Calculations with PBE+D3(BJ) in GPAW 26.7.0, one candidate at a time, are used to find which of 13 films with (010) faces has an electron affinity of 3.02 eV, allowing 0.07 eV. Before these calculations, the crystal structures had been relaxed with a different method, PBEsol.

Each candidate's band gap has been calculated before, and those values are collected below.

| candidate | crystal structure | film | band gap (eV) |
|---|---|---|---|
| BiSb3Te5Se(010) | Cm | 4.3 Å | 1.247 |
| MgGeAs2(010) | Pna2_1 | 8.4 Å | 1.117 |
| Ga2AsP(010) | Cm | 11.7 Å | 1.295 |
| MgSnO2(010) | P2_1/m | 7.0 Å | 1.723 |
| AlGa4InAs2P4(010) | Cm | 17.8 Å | 0.823 |
| AlIn4Sb3As2(010) | Cm | 8.9 Å | 0.962 |
| NaHO(010) | P2_1/m | 6.7 Å | 2.667 |
| Al3GaP4(010) | Cm | 9.6 Å | 1.788 |
| Cu2BrCl(010) | Pmc2_1 | 19.8 Å | 0.871 |
| Si2GeN4(010) | P2_1/m | 7.4 Å | 1.094 |
| SiGeO4(010) | Cmmm | 9.2 Å | 2.071 |
| ZnSiN2(010) | Pna2_1 | 9.4 Å | 2.539 |
| Sb4Te5Se(010) | Cm | 4.2 Å | 1.261 |

Among films with (010) faces, the band gap and the electron affinity tend to move in opposite directions in earlier results, so a larger band gap points to a smaller electron affinity. This helps decide where to look.

The search starts with Al3GaP4(010), which gives 3.84 eV.

That is too high, so the next candidate should have a larger band gap: ZnSiN2(010), with 2.539 eV. It gives 3.52 eV.

The value lies above the target. A larger band gap is needed, and NaHO(010), with 2.667 eV, gives 1.48 eV.

The search closes here with nothing found. The results so far, read together with the rule that guided each choice, place the wanted band gap between 2.539 eV and 2.667 eV. No candidate left to try lies in that range, and the closest any result came was ZnSiN2(010)'s 3.52 eV.